At which pressure does the volume per atom of Hf2Ti2AlN3 (P-3m1) reach 12.395 Å³, within 0.040 Å³? I answered this with PET-OMat-S calculations in UPET. I have 0, 4, 8 and 16 GPa to choose from when setting up runs, and nothing in between.

First run: 0 GPa, result 12.639 Å³. The result so far is too high. Since pressure lowers the volume per atom, I moved to 8 GPa, which gives 12.147 Å³. A straight line through the last two runs reaches the target at about 4.0 GPa. The nearest setting available is 4 GPa, which gives 12.380 Å³. This meets the target of 12.395 Å³ within the tolerance, and I stopped after three runs.